Which of 12 crystals of space group P-42m has a minimum optical phonon frequency of 159.1 cm⁻¹, within 6.0 cm⁻¹? The minimum optical phonon frequency is calculated with PET-OMat-S in UPET, one candidate at a time. Table of bulk moduli for the candidates, taken from earlier calculations:

\begin{tabular}{lr}
\hline
candidate & bulk modulus (GPa) \\
\hline
NaLi2ZrCuSe4 & 25 \\
ScGaB2N4 & 216 \\
ScAl2InN4 & 155 \\
Cu2AuAsS4 & 70 \\
Al4SbAs2P & 64 \\
Mn3ZnF8 & 87 \\
B4SbAs2P & 122 \\
In4As2PN & 61 \\
MgCdCu4Sn2S8 & 63 \\
Si14SnPb & 76 \\
Si14GeSn & 81 \\
Y2ScGaN4 & 122 \\
\hline
\end{tabular}

Guide for the search: among crystals of space group P-42m, the bulk modulus and the minimum optical phonon frequency have mostly risen together in earlier results, a higher bulk modulus going with a higher minimum optical phonon frequency.

1. First candidate: Al4SbAs2P, minimum optical phonon frequency 80.6 cm⁻¹.
2. That is below the target. Moved to a higher bulk modulus with B4SbAs2P, at 122 GPa. Result: 160.7 cm⁻¹.

This crystal meets the target of 159.1 cm⁻¹. Search ended after two runs.